Goal: a band gap of 3.371 eV (within 0.020 eV) for ScTaO4 (Cmc2_1), to be reached by adjusting the biaxial strain in the (001) plane. All runs used revPBE in VASP 6.6.1. Structures used here came from an earlier relaxation with PBEsol. Only the settings 0, +1, +2 and +3 % were available for runs.

The first run, at 0 %, gave 3.505 eV.

The first run had used a setting at one end of the range, and its result was too high. Only settings on one side were left, so +1 % came next. It gave 3.357 eV. The search ended here, since the result was inside the tolerance. Total: two runs.